For MoSe2 (P6_3/mmc), a volume per atom of 20.20 Å³ is wanted, within 0.04 Å³. The strain along [0001] under uniaxial stress that gives it is found from r2SCAN+D3(BJ) calculations in VASP 6.6.1. Only the settings -3, -2, -1 and 0 % are available for runs.

At -3 %, a first value of 19.93 Å³ is obtained.

The present value is too low. The side to search is set by a known relation: stretching a crystal usually gives it more volume. Accordingly -1 % is used. It yields 20.28 Å³.

The target is bracketed by -3 % and -1 %. A setting in between, -2 %, is taken. It gives 20.10 Å³.

Between -2 % and -1 %, no further settings are available. The target of 20.20 Å³ falls between their results, but neither is within the tolerance. The closer value, 20.28 Å³, is given by -1 %. By a straight line between the two results, the target would be reached at about -1.4 %.

The table below lists each run from the text above. The order is that in which the runs were made.

```
strain (%)  volume per atom (Å³)
-3                         19.93
-1                         20.28
-2                         20.10
```